We want the strain along [11-20] under uniaxial stress at which GaInSb2 (R3m) has a mean nearest-neighbour distance of 2.6862 Å, within 0.0004 Å. To find it, runs are made with PBEsol in VASP. Only the settings -2, -1, 0, +1 and +2 % are available for calculation.

The first run, at 0 %, gives 2.6945 Å. The current value is too high. It is known that stretching a crystal usually moves its atoms apart, so the appropriate next step is -1 %, for which the value is 2.6904 Å. Drawing a straight line through the last two results, we expect the target at about -2.0 %. The nearest setting we can use is -2 %. It gives 2.6865 Å. The value lies inside the tolerance, so the search finishes with three runs.